To find the pressure that gives AlHO2 (Pmn2_1) a density of 3.71 g/cm³ (within 0.01 g/cm³), I ran SIESTA 5.4.2 with PBE+D3 at several settings. Keep in mind that the settings are limited to 0, 2.5, 5 and 10 GPa.

The starting point was 2.5 GPa, which gave 3.57 g/cm³. The value is too low. From physics, pressure raises the density. So the next run uses 5 GPa. The result is 3.62 g/cm³. A straight line through the two latest results hits the target near 9.5 GPa. The nearest setting is 10 GPa, and there the result was 3.71 g/cm³. So 10 GPa does it, with 3.71 g/cm³. In total I needed three runs.

For reference, this is the full list of runs in the order they were done.

```
pressure (GPa)  density (g/cm³)
2.5                        3.57
5                          3.62
10                         3.71
```